This search looked among 12 crystals of three elements for one with an elastic constant C33 of 98 GPa, within 20 GPa, calculating one candidate after another with PBEsol in the unnamed plane-wave code. The table below lists the volume per atom of each candidate, taken from earlier calculations.

| candidate | structure | volume per atom (Å³) |
|---|---|---|
| Sr2SiO4 | I4/mmm | 11.9 |
| CdPbAs2 | I-42d | 29.5 |
| SrIn2Ag | P4/mmm | 24.6 |
| YCuO2 | R-3m | 15.1 |
| GeSnO4 | P-42_1m | 10.8 |
| MgCu3O4 | P4/mmm | 9.2 |
| CoCu2Ag | P-6m2 | 12.6 |
| Ti3NbN4 | P4/mmm | 9.6 |
| NiAgRu2 | I4/mmm | 13.4 |
| LuCuO2 | R-3m | 14.3 |
| TaAl2Ru | I4/mmm | 15.1 |
| ZrTiN2 | P4/mmm | 10.7 |

Previous results for crystals of three elements indicated that the elastic constant C33 mostly fell as the volume per atom rose, those with a larger volume per atom having a lower elastic constant C33. The search followed this.

The first candidate was CoCu2Ag, with an elastic constant C33 of 261 GPa. The result was too high. Next came YCuO2, with a larger volume per atom of 15.1 Å³, which gave 288 GPa. With YCuO2, the result moved away from the target despite its volume per atom. The rule of thumb did not hold here, and the search went on. Since the value exceeded the target, SrIn2Ag, with its larger volume per atom of 24.6 Å³, was taken next, giving 85 GPa. Its result matched 98 GPa within the tolerance, which made it the crystal looked for.